The question is at what pressure the mean nearest-neighbour distance of BN (zinc blende) reaches 1.552 Å, to within 0.001 Å. It is answered by calculations with PBEsol in VASP. Only 0, 2, 4, 6 and 8 GPa are on offer as run settings.

Starting at 6 GPa, the result is 1.554 Å. 8 GPa was chosen next because pressure usually brings the atoms closer together and the last value was too high. It comes out at 1.552 Å. That is near enough to 1.552 Å. Search finished after two runs.